To find the strain along [100] under uniaxial stress for which the mean nearest-neighbour distance of LaInPtSi2 (Pmm2) is 2.675 Å (within 0.001 Å), I ran a series of PET-OMat-S calculations in UPET. Only -1, 0, +1 and +2 % can be used as settings.

The first run, at 0 %, gives 2.665 Å. The value so far is too low. Since stretching a crystal usually moves its atoms apart, I moved to +2 %, which gave 2.674 Å. This is within the tolerance of the target, so I stopped the search here.